Selecting crystals of space group P31m by minimum direct gap

Among 8 crystals of space group P31m, the target is a minimum direct gap of 1.49 eV to within 0.06 eV. Calculations use PBE+D3(BJ) in VASP and treat one candidate at a time. Earlier calculations already provide the formation energy for each candidate. These values are:

```json
[
  {"candidate": "Hf3SeS5", "formation energy (eV/atom)": -1.636},
  {"candidate": "Ca6Bi3Br2Cl", "formation energy (eV/atom)": -1.348},
  {"candidate": "Ca6As3Br2Cl", "formation energy (eV/atom)": -1.640},
  {"candidate": "Ca6P3Br2Cl", "formation energy (eV/atom)": -1.665},
  {"candidate": "Ga6In6TeSe9S2", "formation energy (eV/atom)": -0.487},
  {"candidate": "Ca6Sb3Br2Cl", "formation energy (eV/atom)": -1.464},
  {"candidate": "Ga3In9TeSe6S5", "formation energy (eV/atom)": -0.501},
  {"candidate": "Sb2I3Cl3", "formation energy (eV/atom)": -0.791}
]
```

For crystals of space group P31m, earlier results indicate that the minimum direct gap is mostly smaller where the formation energy is higher. The choice of candidates follows this trend.

Candidate 1, Ca6Bi3Br2Cl, yields 1.07 eV.

That is too low, so a crystal with a lower formation energy comes next: Ca6P3Br2Cl, with a formation energy of -1.665 eV/atom. It gives 2.14 eV.

Linear estimate from the last two results: a formation energy of about -1.472 eV/atom. Nearest remaining candidate: Ca6Sb3Br2Cl (-1.464 eV/atom). Result: 1.51 eV.

This is the crystal the search was looking for.